We want to find the biaxial strain in the (010) plane at which the volume per atom of GeSnN2 (Ima2) reaches 14.977 Å³, within 0.060 Å³. We answer this with calculations using PET-OMat-S in UPET 0.3.1. Only the following settings are possible for the runs: -3, -1.5, 0, +1.5 and +3 %.

At 0 %, the first run gives 14.376 Å³. The result was too low, so the setting had to change. From physics, stretching a crystal usually gives it more volume. This points to +1.5 %, which gave 14.681 Å³. From the last two runs, a straight line puts the target near +3.0 %. We use +3 %, which is nearest. This gives 14.992 Å³. This is within the tolerance, and the search is finished.